The change in volume per atom of SrTi2PbO6 (Pmm2) is to reach -15.999 %, within 0.300 %, by choice of the pressure. Runs use PBE in VASP. The available settings are limited to 4, 8, 12 and 16 GPa.

The search starts at 16 GPa, with a result of -17.422 %. Because the first run, at the end of the range, already came out too low, the search moves to the remaining side and continues with 12 GPa: -15.816 %.

This is within the tolerance. The search is complete after two runs. Interpolation between the runs puts exactly -15.999 % at about 12.46 GPa.